Target: minimum direct gap of HC4NCl (P-1) equal to 2.304 eV within 0.008 eV, varying pressure. Method HSE06+D3, code VASP 6.6.1. Only 0, 2, 4 and 6 GPa can be run, and nothing in between.

The initial calculation at 0 GPa gives 2.388 eV. Too high at the extreme setting means the remaining settings are all on one side. The next run uses 2 GPa and returns 2.341 eV. A straight-line estimate through the last two runs gives about 3.6 GPa. Running the nearest setting, 4 GPa, yields 2.303 eV. This meets the target within the tolerance. Total: three runs.